The question is which of 10 crystals that contain magnesium has a band gap of 1.519 eV, within 0.200 eV. The band gap is calculated with PBE in CP2K, one candidate at a time. Earlier calculations have already provided the formation energy of every candidate, summarised in the table that follows.

| candidate | structure | formation energy (eV/atom) |
|---|---|---|
| CaMg2Bi2 | P-3m1 | −0.5508 |
| Sr2MgWO6 | P4/mcc | −2.6910 |
| Mg4TeSe2S | I-42m | −1.1407 |
| MgPt | P2_13 | −0.6158 |
| K2MgZnF6 | Fm-3m | −2.8819 |
| Mg2TiGeO6 | R3 | −2.4441 |
| Lu3YMg2 | C2 | 0.0685 |
| BaMgF4 | P4/mmm | −3.4135 |
| MgB2 | P6/mmm | −0.0578 |
| MgTi2GeO6 | R3 | −2.5256 |

Within crystals that contain magnesium, previous results suggest that a higher formation energy usually comes with a smaller band gap, so the formation energy serves as a guide. The crystal MgB2 comes first, and its band gap turns out to be 0.000 eV. To bring the result up, a crystal with a lower formation energy is needed, and MgPt, with a formation energy of −0.6158 eV/atom, gives 0.000 eV. As the result is too low, the search moves to a lower formation energy and takes Mg4TeSe2S (−1.1407 eV/atom), which comes out at 2.161 eV. After three runs, the closest result remains that of Mg4TeSe2S, at 2.161 eV. The search rule and the values obtained so far indicate that the wanted crystal has a formation energy between −1.1407 eV/atom and −0.6158 eV/atom, and as no untried candidate lies in that range, the search ends without a match.